The aim is to find the strain along [0001] under uniaxial stress at which the density of GaIn3N4 (P3m1) equals 6.532 g/cm³ to within 0.005 g/cm³. I use PBE calculations carried out with VASP. Calculations were feasible at -1.6, -0.8, 0, +0.8 and +1.6 % and at no other setting.

I start at -1.6 % and obtain 6.547 g/cm³. At this point my result was too high. It is known that stretching a crystal usually lowers its density, so the next setting I chose was -0.8 %, and it yielded 6.523 g/cm³. I could not find a setting that reaches 6.532 g/cm³ within the tolerance. The neighbouring settings -1.6 % and -0.8 % bracket the target, yet both miss it. I report -0.8 % as the closest, at 6.523 g/cm³, and a straight line between the two results crosses the target at roughly -1.10 %.